# Determination of the pressure at which SiC (wurtzite) attains a specified band gap

Calculations with LDA in Elk are used to establish the pressure that gives SiC (wurtzite) a band gap of 2.104 eV, to within 0.007 eV. Prior to these calculations, all structures were relaxed using PBEsol. No settings other than 0, 5, 10, 15 and 20 GPa are available for runs.

A first calculation is made at 0 GPa, with the result 2.170 eV.
At the outermost setting used in the first run, the value came out too high, which leaves only the settings on one side. Of these, 5 GPa is taken next and gives 2.133 eV.
From a straight line through the two latest points, the target is expected at about 8.9 GPa. A run at 10 GPa, the nearest possible setting, gives 2.099 eV.
The result agrees with the target, 2.104 eV, to within the tolerance. The search is therefore stopped.